The target was an elastic constant C44 of 104.1 GPa, within 5.0 GPa, among 10 crystals of space group P-3m1. Each candidate was calculated separately with MACE-MPA-0+D3(BJ) in MACE 0.3.16.

Earlier calculations had already given the volume per atom of every candidate. These values were as follows.

| candidate | volume per atom (Å³) |
|---|---|
| Sc2GaInO6 | 12.355 |
| PtSnS4 | 20.686 |
| LaIn2AsO6 | 14.719 |
| Mg3ZnSi2O8 | 10.580 |
| K3TaSb2O9 | 12.803 |
| Sr3SeO2 | 21.110 |
| Bi4Sb2Se3 | 29.676 |
| GeSn4Se10 | 24.955 |
| Ba2SrZrTi2O9 | 13.319 |
| YScAl2O6 | 11.096 |

Since earlier results for crystals of space group P-3m1 had mostly paired a larger volume per atom with a lower elastic constant C44, this relation was used to pick the next candidate.

The search started with GeSn4Se10, for which the result was 7.4 GPa. A result that low called for a smaller volume per atom. The next candidate, YScAl2O6, with a volume per atom of 11.096 Å³, gave 140.4 GPa. The linear estimate from the last two results pointed to a volume per atom of about 14.879 Å³, and LaIn2AsO6, whose volume per atom was 14.719 Å³, came closest of the remaining crystals. It gave 51.0 GPa. A linear estimate through the last two results suggested a volume per atom near 12.567 Å³. The nearest remaining candidate, Sc2GaInO6 at 12.355 Å³, yielded 65.6 GPa. The search was stopped at this point. Judged by the results and by the rule behind the search, the crystal sought should have had a volume per atom from 11.096 Å³ to 12.355 Å³. None of the untried candidates lay within these bounds. The closest value recorded, 140.4 GPa, belonged to YScAl2O6.